For Si (P6_3/mmc), the biaxial strain in the (0001) plane is sought at which the volume per atom comes to 19.754 Å³ (within 0.050 Å³). The runs use SCC-DFTB in DFTB+ 25.1. Only the settings -2.25, -1.5, -0.75 and 0 % are available for runs.

The first run, at 0 %, gives 20.368 Å³. The result so far is too high. As stretching a crystal usually gives it more volume, the search moves to -0.75 %, which yields 20.130 Å³. Drawing a straight line through the last two results puts the target near -1.93 %. The run at -2.25 %, the nearest setting, gives 19.660 Å³. The target lies between the results at -2.25 % and -0.75 %, so the next run is at -1.5 %. It gives 19.894 Å³. Neither -2.25 % nor -1.5 %, which are neighbours, gives a result within the tolerance of the target, although 19.754 Å³ lies between their results. The best is -2.25 % at 19.660 Å³. Interpolating linearly gives about -1.95 % for the target.